Finding the strain along [001] under uniaxial stress that gives NiPdGe2 (Pmn2_1) the wanted density

At which strain along [001] under uniaxial stress does the density of NiPdGe2 (Pmn2_1) reach 8.445 g/cm³, within 0.004 g/cm³? To answer this, we ran MACE-MPA-0 calculations in MACE. Runs exist for 0, +1.5, +3 and +4.5 % and for no other settings.

Starting at 0 %, we get 8.502 g/cm³. The value so far is too high. Since stretching a crystal usually lowers its density, the next setting to try is +3 %, which gives 8.445 g/cm³. This lands within the tolerance around the target of 8.445 g/cm³, so no further runs are needed.